Crystals that contain vanadium: selection by maximum atomic spin moment

Calculations with optB88-vdW in VASP are made for one candidate at a time to find which of 13 crystals that contain vanadium has a maximum atomic spin moment of 1.3 μB to within 0.1 μB. The geometries were taken from a previous relaxation with PBEsol.

For each candidate, the density of states near the Fermi level from earlier calculations is as follows.

<table>
<tr><th>candidate</th><th>structure</th><th>DOS within 0.2 eV of the Fermi level (states/eV per atom)</th></tr>
<tr><td>SrVSb2</td><td>I4/mmm</td><td>0.7</td></tr>
<tr><td>VCo2</td><td>Immm</td><td>1.5</td></tr>
<tr><td>VMnB2</td><td>Amm2</td><td>0.7</td></tr>
<tr><td>LaYV2O6</td><td>P-3m1</td><td>0.5</td></tr>
<tr><td>Zr2VRu3Si3</td><td>Amm2</td><td>0.6</td></tr>
<tr><td>VAlN2</td><td>P-4m2</td><td>0.6</td></tr>
<tr><td>VAu2</td><td>Immm</td><td>1.1</td></tr>
<tr><td>SrVBi2</td><td>I4/mmm</td><td>0.5</td></tr>
<tr><td>V2CoNiSi2</td><td>P-4m2</td><td>1.1</td></tr>
<tr><td>Hf2VRu3Si3</td><td>Amm2</td><td>0.6</td></tr>
<tr><td>VSbO4</td><td>I-4m2</td><td>0.3</td></tr>
<tr><td>NbVO4</td><td>I-4m2</td><td>0.6</td></tr>
<tr><td>VNF</td><td>Cmmm</td><td>0.4</td></tr>
</table>

Earlier results for crystals that contain vanadium show that those with a higher density of states near the Fermi level mostly have a smaller maximum atomic spin moment. This guides the choice of candidates.

VSbO4 is calculated first and gives 1.6 μB. This is too high, so a crystal with a higher density of states near the Fermi level is next: LaYV2O6, with 0.5 states/eV per atom. It gives 1.6 μB. Since the result is above target, VMnB2 is chosen for its higher density of states near the Fermi level of 0.7 states/eV per atom. It gives 1.3 μB. The search ends here with this crystal. Total: three runs.